### Tuning the density of FePt3 (P4/mmm) by biaxial strain in the (001) plane

This search looks for the biaxial strain in the (001) plane at which FePt3 (P4/mmm) has a density of 18.51 g/cm³, within 0.02 g/cm³. Each run uses MEAM in LAMMPS. Runs are available only at 0, +1.2, +2.4 and +3.6 %.

The first run, at +3.6 %, gives 18.43 g/cm³.

So far the result is too low. Because stretching a crystal usually lowers its density, the search moved to +1.2 %. That run gave 18.62 g/cm³.

From a straight line through the last two runs, the target lies at about +2.6 %. At +2.4 %, the nearest setting, the result is 18.52 g/cm³.

No further runs are needed. The tolerance is met.